We are looking among 11 crystals of space group P3m1 for one with a minimum direct gap of 0.754 eV, give or take 0.100 eV. Each candidate is calculated separately with PW91 in GPAW 26.7.0. Earlier calculations provide the formation energy for every candidate, listed in the following table.

| candidate | formation energy (eV/atom) |
|---|---|
| LaLuO3 | -3.426 |
| GaAlN2 | -0.918 |
| Cd2SeS | -0.646 |
| ScAlGaN3 | -1.017 |
| YScAlN3 | -1.502 |
| ZnSn2SeS2 | -0.442 |
| YScO3 | -3.526 |
| Mg4TeSeS2 | -1.258 |
| GaInN2 | -0.112 |
| HfSiC2 | -0.118 |
| ZnCd2SeS2 | -0.663 |

We can use what is known for crystals of space group P3m1. In earlier results, those with a higher formation energy mostly had a smaller minimum direct gap, so that is how we pick.

First up is YScO3, which gives 3.961 eV.

Since that is too high, we choose ZnCd2SeS2, with a higher formation energy of -0.663 eV/atom, and obtain 0.593 eV.

From the last two results, a straight line gives a formation energy of about -0.800 eV/atom. Closest among the rest is GaAlN2 at -0.918 eV/atom, which gives 2.642 eV.

After three runs, the picture is this: the rule points to a formation energy somewhere from -0.918 eV/atom to -0.663 eV/atom, and we have no untried candidate inside that range. The nearest result came from ZnCd2SeS2, with 0.593 eV.